Using VASP with SCAN, I determine at which biaxial strain in its plane the maximum zone-centre phonon frequency without LO shift of C (single layer) is 1410.95 cm⁻¹, to within 9.00 cm⁻¹. The protocol allows runs at 0, +0.8, +1.6 and +3.2 % and at no other settings.

My first calculation is at 0 %, with a result of 1590.77 cm⁻¹.

Because the starting setting was already at the edge of the range and its result was too high, the search can only move in one direction. I take +1.6 % and obtain 1495.43 cm⁻¹.

Drawing a straight line through the last two runs puts the target at roughly +3.02 %. I take +3.2 %, the nearest available, and get 1404.94 cm⁻¹.

That meets the target of 1410.95 cm⁻¹ within the tolerance, and the search ends after three runs.